Screening crystals of space group P4mm by mean nearest-neighbour distance

Among 11 crystals of space group P4mm, the aim was to find one whose mean nearest-neighbour distance is 2.110 Å, give or take 0.030 Å. Each candidate was calculated in turn with WC, using SIESTA.

For guidance, the table below gives the known mean atomic mass of each candidate.

```
candidate   mean atomic mass (u)
Ca2LaPC                       52
BaTiSe3                       84
NaLiAu2Se2                    97
BaSrTi2O6                     42
PbTiO3                        61
AlNiCuRu                      63
WMoS6                         59
LiGa3Tl3Bi                   130
Al2NiCuRu2                    63
Ni2Pt2SiGe                   101
Mg2Ag2CS                      51
```

For crystals of space group P4mm, previous results suggest that where the mean atomic mass is higher, the mean nearest-neighbour distance is mostly larger too. I let that guide the search.

NaLiAu2Se2 was calculated first and gave a mean nearest-neighbour distance of 2.852 Å. That is too high, so the next candidate had a lower mean atomic mass: BaSrTi2O6, at 42 u. It gave 2.089 Å. This crystal fits the target, so no further candidates needed checking.